We look among 12 crystals that contain palladium for an elastic constant C44 of 52.5 GPa within 3.0 GPa, calculating one candidate after another with MACE-MPA-0 in MACE.

The table lists the volume per atom of every candidate, as known from earlier calculations.

```
candidate           volume per atom (Å³)
FePd2Pt (Heusler)                   15.2
TiCdPd2 (P4/mmm)                    17.0
SrGa2Pd2 (I4/mmm)                   20.9
FePd (WC type)                      14.1
AlPd2Si2 (P-3m1)                    15.6
Au3Pd (Cu3Au type)                  17.3
SrPd2AsP (I4mm)                     19.2
CoNiPdSi6 (P3m1)                    14.2
NiPdSi4 (P4/mmm)                    15.0
CoPdPt (P3m1)                       14.3
FeCo2Ni4Pd (P-4m2)                  11.7
Co4AgPd3 (R-3m)                     13.7
```

For crystals that contain palladium, earlier results link a larger volume per atom mostly to a lower elastic constant C44. The next candidate is picked accordingly.

For SrPd2AsP, tried first, the elastic constant C44 comes out at 36.4 GPa.

Below the target, so a smaller volume per atom is needed: TiCdPd2, at 17.0 Å³, gives 54.1 GPa.

This matches 52.5 GPa within the tolerance, so this crystal is the one looked for.